### Searching among crystals of three elements for a chosen minimum direct gap

Which of 8 crystals of three elements comes to a minimum direct gap of 4.1 eV, within 0.1 eV, is found by calculating the candidates one after another with PBE in CP2K. Before these calculations, each structure was relaxed with another method, PBEsol.

The mean atomic mass of every candidate is already known and is listed in the table below.

```
candidate,mean atomic mass (u)
ZnPtF6 (R-3),47
Al6GaN7 (R3m),24
Al7BN8 (P3m1),19
SiGe6O8 (P6_3mc),39
LaSc3O6 (P3m1),37
Y3SbO6 (R3),48
Ce3ZrO8 (C2/m),53
HfTiO4 (P4/mmm),48
```

The choice of candidates is guided by what earlier results show for crystals of three elements: a higher mean atomic mass usually comes with a smaller minimum direct gap.

1. First in line is Y3SbO6, with a result of 3.1 eV.
2. To bring the value up toward the target, we take LaSc3O6, with a lower mean atomic mass of 37 u. Its result is 3.6 eV.
3. A straight line through the last two results puts the target at a mean atomic mass of about 26 u. Of the candidates left, Al6GaN7 comes nearest (24 u), and it gives 3.2 eV.
4. The result for Al6GaN7 moved away from the target, against the rule of thumb, so the mean atomic mass is not all that counts. The search goes on. Since the value falls short, the search moves to Al7BN8, whose mean atomic mass of 19 u is lower. It gives 4.1 eV.

This is close enough to the target of 4.1 eV, so this crystal is the one the search was looking for, found after four runs.